**Search for the biaxial strain in the (001) plane that gives PbS (rock salt) the wanted density**

Here the question is at what biaxial strain in the (001) plane the density of PbS (rock salt) comes to 7.263 g/cm³ within 0.030 g/cm³, and it is answered by r2SCAN calculations run in VASP. Runs are restricted to -1.5, 0, +1.5 and +3 %.

At -1.5 %, the initial value is 7.650 g/cm³.

Because stretching a crystal usually lowers its density, a result that is too high points to 0 % as the next setting. That run gives 7.451 g/cm³.

Next, +1.5 % is chosen as the available setting nearest to +1.4 %, where a straight line through the last two results meets the target. It gives 7.260 g/cm³.

This lies within the tolerance, so the search ends here.

In the table that follows, each run mentioned above appears in the order in which it was performed.

| strain (%) | density (g/cm³) |
|---|---|
| -1.5 | 7.650 |
| 0 | 7.451 |
| 1.5 | 7.260 |